The question here is at which share of Hf replaced by Zr the ionisation energy of Hf2TeSe2S (single layer) reaches 5.33 eV, to within 0.01 eV. We answer it with r2SCAN+rVV10 calculations in VASP. Before these calculations, all structures had been relaxed using r2SCAN. Any answer must be taken from the settings that can actually be run, which are 0, 25, 50, 75 and 100 %.

The first run, at 100 %, gives 5.40 eV. The first run used the setting at one end of the range, and its value came out too high. That leaves only the settings on one side, so 50 % is tried next. It gives 5.35 eV. A linear estimate from the last two runs gives about 30 %. The nearest setting we can use is 25 %, and it yields 5.32 eV. The result lies within the tolerance, which ends the search after three runs.

The runs mentioned on this page are tabulated below in the sequence they were done.

```
share replaced (%),ionisation energy (eV)
100,5.40
50,5.35
25,5.32
```